The task is to find the biaxial strain in the (001) plane at which NiPdTe4 (P2/m) has a density of 7.804 g/cm³, within 0.030 g/cm³. Calculations with vdW-DF-C09, run in SIESTA 5.4.2, provide the answer. The available runs cover -3, -1.5, 0, +1.5 and +3 % and nothing in between.

A first run at 0 % returns 7.946 g/cm³. So far the result is too high, and stretching a crystal usually lowers its density. That points the search toward +1.5 %, where the value becomes 7.815 g/cm³. With the target reached within the tolerance, no further runs are needed. In total the search took two runs.